### Searching crystals with the cubic perovskite structure for a given elastic constant C11

Out of 11 crystals with the cubic perovskite structure, which one has an elastic constant C11 of 62 GPa, to within 10 GPa? I calculated the candidates one by one with PBEsol in VASP. The formation energy values below come from earlier calculations, one for each candidate.

```
candidate  formation energy (eV/atom)
SrTiO3                          -3.28
CsGeBr3                         -1.26
BaSnO3                          -2.31
BaLiH3                          -0.59
RbSnI3                          -1.04
CsPbBr3                         -1.40
CsMgF3                          -3.23
MgAgF3                          -2.46
LiPbBr3                         -0.93
ZrSnO3                          -2.42
GaBiO3                          -1.46
```

To choose the next candidate, it helps that for crystals with the cubic perovskite structure a higher formation energy has mostly gone with a lower elastic constant C11 in earlier results. The first candidate, RbSnI3, gives 45 GPa. Since the result is too low, I moved to a crystal with a lower formation energy, namely CsGeBr3 (-1.26 eV/atom), which gives 58 GPa. So this is the one, and the search ends after two runs.